Using PBE in VASP, we search for the pressure that gives HfTiO4 (P2_1/m) a density of 7.48 g/cm³, within 0.01 g/cm³. At settings other than 0, 1.5, 3 and 6 GPa, no runs could be done.

A first run at 0 GPa results in 7.33 g/cm³.

Up to this point the value was too low. It is known that pressure raises the density, so the search moved to 3 GPa and obtained 7.48 g/cm³.

The difference from the target is within the tolerance, and the search was complete after two runs.